The search covers 10 films with (11-20) faces that contain phosphorus, and ends when a candidate with an electron affinity of 4.235 eV, within 0.060 eV, is found. Each PBE+D3 calculation is done in GPAW. All structures used here had previously been relaxed with PBEsol. Previously calculated values of the band gap are as follows for each candidate.

<table>
<tr><th>candidate</th><th>crystal structure</th><th>film</th><th>band gap (eV)</th></tr>
<tr><td>BeSiP2(11-20)</td><td>R3m</td><td>10.8 Å</td><td>0.191</td></tr>
<tr><td>AlGa2SbP2(11-20)</td><td>P3m1</td><td>4.0 Å</td><td>1.789</td></tr>
<tr><td>In2SbP(11-20)</td><td>R3m</td><td>8.8 Å</td><td>0.949</td></tr>
<tr><td>AlP(11-20)</td><td>wurtzite</td><td>5.8 Å</td><td>1.304</td></tr>
<tr><td>AlGaInP3(11-20)</td><td>P3m1</td><td>5.9 Å</td><td>0.563</td></tr>
<tr><td>GaInBP3(11-20)</td><td>P3m1</td><td>7.5 Å</td><td>0.909</td></tr>
<tr><td>GaIn2P3(11-20)</td><td>P3m1</td><td>4.1 Å</td><td>1.875</td></tr>
<tr><td>AlGa2P3(11-20)</td><td>P3m1</td><td>3.9 Å</td><td>2.030</td></tr>
<tr><td>GaInP2(11-20)</td><td>P3m1</td><td>8.0 Å</td><td>1.705</td></tr>
<tr><td>ZnGeAsP(11-20)</td><td>R3m</td><td>3.9 Å</td><td>1.176</td></tr>
</table>

For films with (11-20) faces that contain phosphorus, previous results suggest that the electron affinity is mostly smaller when the band gap is larger, and the candidates are chosen with this in mind.

Starting with In2SbP(11-20), the result is 3.892 eV.

The result falls short of the target, so a crystal with a smaller band gap is needed. AlGaInP3(11-20), with 0.563 eV, gives 4.909 eV.

Drawing a straight line through the two latest results gives a band gap of about 0.819 eV. GaInBP3(11-20), with 0.909 eV, is the nearest of those remaining and gives 4.213 eV.

The target is met by GaInBP3(11-20), at 4.213 eV, after three runs.